We are looking among 13 crystals that contain copper for one with a volume per atom of 10.795 Å³, give or take 0.600 Å³. Candidates are calculated one by one with MACE-MPA-0 in MACE. We already have the mean atomic mass for all candidates, as shown in the table.

| candidate | structure | mean atomic mass (u) |
|---|---|---|
| Al2Cu | antifluorite | 39.17 |
| NbFeCo3Cu3 | P-4m2 | 64.52 |
| Ti2CuW2 | Cm | 105.39 |
| NiCu4 | C2/m | 62.58 |
| CuAuHgI4 | P222 | 138.39 |
| CoCuS2 | P-6m2 | 46.65 |
| CuPb2O3 | Immm | 87.66 |
| Fe3Cu5 | Pmm2 | 60.66 |
| CuSnP2 | I-42d | 61.05 |
| CrCu2O4 | Imma | 34.73 |
| Al3GaCu4O8 | P-3m1 | 33.30 |
| ScGaCu2O4 | P2/m | 38.22 |
| TlCu2Te2 | I4/mmm | 117.33 |

For crystals that contain copper, earlier results point to a trend: the mean atomic mass and the volume per atom mostly rise together. So a higher mean atomic mass suggests a larger volume per atom, and we pick accordingly. First up is NiCu4, with a volume per atom of 11.765 Å³. That is too high, so we move to a crystal with a lower mean atomic mass: Fe3Cu5, at 60.66 u. It gives 12.001 Å³. Against the rule of thumb, Fe3Cu5 ends up further from the target. Mean atomic mass is only part of the picture, so the search goes on. Since the value is too high, we try CoCuS2, which has a lower mean atomic mass of 46.65 u. Result: 15.867 Å³. The result for CoCuS2 moved away from the target, against the rule of thumb, so mean atomic mass is clearly not the whole story. We carry on. Since the value is too high, we try Al3GaCu4O8, which has a lower mean atomic mass of 33.30 u. Result: 10.582 Å³. That matches the target of 10.795 Å³, and the search ends with this crystal.